Which biaxial strain in the (001) plane brings the mean nearest-neighbour distance of Ba2YCu3O8 (P4/mmm) to 2.0901 Å? We accept anything within 0.0020 Å. To find out, we run r2SCAN in VASP. There are runs at -3, -2, -1 and 0 %. Those are the only settings we can use.

Start with −3 %. The value comes out at 2.0626 Å. Right now we are too low. From physics, stretching a crystal usually moves its atoms apart. So the next run should use −2 %. That run gives 2.0767 Å. From a straight line through the last two runs, the target sits at roughly −1.0 %. Running at −1 %, the closest option, gives 2.0912 Å. This is close enough to 2.0901 Å. We are done, after three runs.

All the runs are collected in the table that follows. The order is the order in which they were made.

| strain (%) | mean nearest-neighbour distance (Å) |
|---|---|
| −3 | 2.0626 |
| −2 | 2.0767 |
| −1 | 2.0912 |